Finding the shear strain between [0001] and [11-20] that gives BaPb3 (R-3m) a chosen mean nearest-neighbour distance

In this example we want to find the shear strain between [0001] and [11-20] at which the mean nearest-neighbour distance of BaPb3 (R-3m) comes to 3.373 Å, within 0.001 Å. We answer this with calculations using r2SCAN in VASP 6.6.1. Only 0, +0.75, +1.5 and +2.25 % are available as settings for the runs, and any answer must be chosen from among them.

The first run is made at +0.75 % and gives a value of 3.377 Å.

So far the result is too high. With only one point we do not know which way the setting should move, so a second run at 0 % follows, giving 3.381 Å.

A linear estimate from the last two runs points to roughly +1.50 %. The nearest setting we can use is +1.5 %, which gives 3.373 Å.

That result is close enough to the target, 3.373 Å, and the search ends after three runs.